Finding the biaxial strain in the (0001) plane at which Al3Ga3As2N4 (P3m1) has the wanted density

We want to find the biaxial strain in the (0001) plane at which the density of Al3Ga3As2N4 (P3m1) comes to 4.624 g/cm³, to within 0.008 g/cm³, using PET-OMat-S calculations in UPET 0.3.1. The setup allows runs at 0, +0.8, +1.6 and +2.4 % only, and nothing in between.

Our first calculation was done at +0.8 %. It gives 4.673 g/cm³.

Our current value was too high. Physics helps here: stretching a crystal usually lowers its density. That fixes the side of the next setting, +2.4 %, and the run there gave 4.577 g/cm³.

A linear estimate from the two most recent runs gives about +1.62 %. The nearest available setting is +1.6 %, which yields 4.624 g/cm³.

That result falls inside the tolerance, and the search ends after three runs.

The table below lists all runs described above, in the order in which they were made.

```
strain (%)  density (g/cm³)
0.8                   4.673
2.4                   4.577
1.6                   4.624
```